I am looking for the pressure at which the change in volume per atom of Ga4As3P (P3m1) comes to −6.2 % (within 0.3 %), using PBE in CP2K 2026.2. Runs are possible only at 1.5, 3, 4.5 and 6 GPa, so the answer has to come from these settings.

I started at 6 GPa, which gives −7.6 %. First run: extreme setting, value too low. Remaining settings lie on one side. Run at 3 GPa gives −4.2 %.

Drawing a straight line through the last two results, I estimate the target at roughly 4.8 GPa. I ran the closest available setting, 4.5 GPa, and got −6.0 %. With that, the target of −6.2 % is met within the tolerance, after three runs in total.